A crystal with a chosen volume per atom among crystals that contain scandium

The task in this entry is to find, among 10 crystals that contain scandium, one whose volume per atom is 12.2 Å³ within 0.6 Å³. Each candidate is calculated separately with PET-MAD-S 1.6 in UPET 0.3.1. The mean atomic mass of each candidate is already known and is listed below.

| candidate | mean atomic mass (u) |
|---|---|
| ScAl2GaN4 (P2/m) | 28.1 |
| LaScGe (I4/mmm) | 85.5 |
| ScInGeTe4 (I-4m2) | 106.1 |
| Sc2ZnSe4 (spinel) | 67.3 |
| Sc3AlInN5 (R3m) | 34.7 |
| ScTaN2 (P6_3/mmc) | 63.5 |
| ScGaSb2 (R-3m) | 89.5 |
| ScInGeSe4 (I-4m2) | 78.3 |
| Y3Sc6GaN10 (Amm2) | 37.3 |
| YScN2 (R-3m) | 40.5 |

The choice is guided by a trend seen earlier for crystals that contain scandium. Where the mean atomic mass is higher, the volume per atom is mostly larger as well. A first calculation, for LaScGe, gives a volume per atom of 25.8 Å³. Too high. I therefore pick YScN2, whose mean atomic mass is lower at 40.5 u, and obtain 13.0 Å³. The linear estimate through the last two points is a mean atomic mass of 37.7 u. The nearest candidate still open is Y3Sc6GaN10, with 37.3 u. The result is 12.3 Å³. This crystal fits 12.2 Å³, and it ends the search after three runs.